The target is a mean nearest-neighbour distance of 2.725 Å for Y2PCl3 (P4/mmm), with a tolerance of 0.008 Å. The setting varied is the share of Cl replaced by Br. Each run uses PBEsol in VASP. Calculations are available only at 0, 33.3, 66.7 and 100 %.

Run 1 is at 100 % and gives 2.773 Å. The first run used an extreme setting. Its value was too high. Only settings on one side remain. The next run uses 66.7 %. It gives 2.746 Å. A linear estimate gives about 41 %. The run is made at 33.3 %, as close as the settings allow. The result is 2.708 Å. 33.3 % and 66.7 % are neighbouring settings. The target of 2.725 Å lies between their results. Neither result is within the tolerance. The closer one is 33.3 %, with 2.708 Å. A straight line between the two results reaches the target at about 48 %.